The goal is a band gap of 0.79 eV, within 0.01 eV, for Ge2Sn2Se3S (single layer), and the setting we vary is the biaxial strain in its plane. All runs use rev-vdW-DF2 in Quantum ESPRESSO. Only the settings -0.5, 0, +0.5 and +1 % are available for runs, so the search is limited to these.

The first run, at +1 %, gives 0.96 eV.
Since the extreme setting we began with gave a value that was too high, the search could only proceed in one direction. Running +0.5 % next gave 0.90 eV.
From a straight line through the previous two points, the target should lie at roughly -0.42 %. Running at the nearest setting, -0.5 %, gives 0.79 eV.
With that, the result sits within the tolerance of the target, and the search closes after three runs.

The table below lists every run described above, in the order they were carried out.

```
strain (%)  band gap (eV)
1                    0.96
0.5                  0.90
-0.5                 0.79
```